## Shear strain between [100] and [010] as a control on the mean nearest-neighbour distance of Y3Sc2InN6 (Cm)

We want the mean nearest-neighbour distance of Y3Sc2InN6 (Cm) at 2.267 Å, within 0.002 Å. Calculations with PBEsol in VASP 6.6.1 tell us which shear strain between [100] and [010] achieves this. Runs are available at 0, +1.5, +3 and +4.5 % and at no other setting, so the answer must be one of these.

We start with 0 % and obtain 2.301 Å.

Our first choice is the setting at one end of the range, and the result is too high. Only one side is left to search. We continue with +1.5 %, which gives 2.291 Å.

If we draw a straight line through the last two results, it hits the target near +5.1 %. At +4.5 %, the nearest setting, we obtain 2.266 Å.

The result matches 2.267 Å within the tolerance, which ends the search.